# Screening sheets that contain hafnium by electron affinity

Which of 8 sheets that contain hafnium has an electron affinity of 5.94 eV, within 0.05 eV? We calculate the electron affinity one candidate at a time with LDA in Quantum ESPRESSO 7.5. These calculations start from structures that we relax beforehand with PBE+D3(BJ).

The table shows the band gap of every candidate, taken from earlier calculations.

| candidate | form | band gap (eV) |
|---|---|---|
| ZrHfSe4 | single layer | 0.32 |
| ZrHf3Se4S4 | 2 layers | 0.44 |
| HfCdCl6 | single layer | 3.52 |
| ZrHfN2Cl2 | single layer | 2.06 |
| HfNCl | 2 layers | 2.14 |
| HfBrN | 3 layers | 1.84 |
| HfIN | 3 layers | 0.86 |
| HfTiS4 | 2 layers | 0.21 |

The search relies on earlier results for sheets that contain hafnium, in which a larger band gap mostly comes with a smaller electron affinity.

First we calculate ZrHf3Se4S4 and obtain 5.51 eV. We are below the target and move to a smaller band gap: HfTiS4, at 0.21 eV, yields 5.97 eV. This crystal is the one the search looks for, so it ends here.